## A survey of crystals that contain aluminium for a chosen estimated Vickers hardness

The aim is to identify one of 12 crystals that contain aluminium with an estimated Vickers hardness of 9.3 GPa, accurate to 0.4 GPa, and PBEsol calculations in VASP are carried out candidate by candidate. The table below lists the volume per atom of each candidate, taken from earlier calculations.

```
candidate,structure,volume per atom (Å³)
Al2SbAs,Pmn2_1,25.9
Al2GaSbP2,Imm2,23.0
Al2BP3,Imm2,17.2
AlIn2Sb3,I-4m2,32.8
AlGa4Sb5,I-4m2,28.7
Al4SbAs2P,R3m,23.8
Al3InSb4,P-43m,30.5
AlP,Pa-3,18.6
AlB3P4,Amm2,13.7
Al4SbAs2P,I-4,23.7
Al2Ga2SbAs3,Pmm2,24.2
AlGa4N5,I-4,11.2
```

For crystals that contain aluminium, earlier results show that the volume per atom and the estimated Vickers hardness mostly move in opposite directions, with a larger volume per atom usually coinciding with a lower estimated Vickers hardness, and the search made use of this.

The first calculation, for Al3InSb4, returns 4.0 GPa.

As the result falls short of the target, the search turns to a crystal with a smaller volume per atom, namely Al2GaSbP2 (23.0 Å³), and obtains 6.0 GPa.

Because the last value is too low, Al2BP3 is chosen next for its smaller volume per atom of 17.2 Å³, yielding 9.3 GPa.

As this result meets the target within the tolerance, this crystal is the one being looked for, and the search was complete after three runs.